Biaxial strain in the (100) plane as a handle on the strain normal to the plane of Cd2SnO4 (Pbam)

What we want is the biaxial strain in the (100) plane at which Cd2SnO4 (Pbam) has a strain normal to the plane of -1.8 %, give or take 0.2 %. To find it, we run r2SCAN+SOC calculations in the unnamed plane-wave code. Here the choice is fixed in advance: a run is possible at -2.4, -1.2, +1.2 and +2.4 % and at no other setting.

First we try -1.2 %, which gives 1.0 %.

So far the result is too high. We know that a crystal that is stretched in a plane usually gets thinner across it. That points us to +1.2 %, which comes out at -1.0 %.

A straight line through the last two runs hits the target at about +2.2 %. The nearest available setting is +2.4 %, and there we get -1.9 %.

That is within the tolerance, so we stop.

Putting it all together, this table has each run in sequence, first to last.

```
strain (%)  normal strain (%)
-1.2                      1.0
1.2                      -1.0
2.4                      -1.9
```